Task: find which of 8 crystals that contain silicon has a minimum direct gap of 0.95 eV within 0.20 eV, calculating the minimum direct gap with HSEsol in VASP for one candidate at a time. The crystal structures were relaxed beforehand with PBEsol. The mean atomic mass, already known, is listed for each candidate:

```
candidate     structure  mean atomic mass (u)
NbCoSi     half-Heusler                  60.0
Si5GeSnC5            Cm                  32.7
Si2Ge3             R-3m                  54.8
SiO2           P4_12_12                  20.0
Si3Sn               R3m                  50.7
MgSiN2              R3m                  20.1
SiGe3            P6_3mc                  61.5
Si2N2O           Cmc2_1                  20.0
```

In earlier results for crystals that contain silicon, mean atomic masses and minimum direct gaps mostly move in opposite directions, a higher mean atomic mass going with a smaller minimum direct gap. This guides the choice. Start with Si2N2O: 6.47 eV. To come down, the search turns to a higher mean atomic mass: NbCoSi (mean atomic mass 60.0 u) yields 1.89 eV. Too high. Next is SiGe3, whose mean atomic mass is higher (61.5 u). Result: 0.83 eV. This matches 0.95 eV within the tolerance, so this crystal is the one looked for.